We search 12 crystals of space group P4/nmm for a formation energy of −0.606 eV/atom, within 0.080 eV/atom. Each candidate is calculated in turn with PBE+U in VASP.

The volume per atom of each candidate is known from earlier calculations:

```
candidate  volume per atom (Å³)
GdGa2Au2                   20.4
GdPdRhSi2                  17.2
BaErMn2O5                  13.4
CdCo2SiO5                  11.7
Na2MnSiO5                  12.0
RbYCrO4                    14.1
CsLaCrO4                   16.2
EuCdAu2Ge                  23.6
EuPd2Sb2                   23.7
Cd2FeGeO5                  13.5
EuPd2Bi2                   26.0
LiTmMnO4                   11.4
```

Among crystals of space group P4/nmm, earlier results link a larger volume per atom to a higher formation energy in most cases. We use this to choose. The search begins with CdCo2SiO5. The calculated formation energy is −1.876 eV/atom. To bring the value up, a crystal with a larger volume per atom is chosen. This is GdGa2Au2 (20.4 Å³), which gives −0.608 eV/atom. This crystal matches the target. No further candidates are needed.